For Cd2AsI (P-6m2), we are looking for the pressure that gives a density of 6.72 g/cm³ within 0.01 g/cm³. Each run is an r2SCAN calculation in VASP 6.6.1. Only 0, 0.5, 1 and 2 GPa are open to us as settings for the runs.

We started at 0 GPa and got 6.45 g/cm³. Our current value is too low, and pressure raises the density. That tells us which side to search, so the next setting was 0.5 GPa, giving 6.53 g/cm³. Drawing a straight line through the last two results puts the target near 1.69 GPa. We ran the closest available setting, 2 GPa, and got 6.72 g/cm³. That result falls inside the tolerance, which completes the search.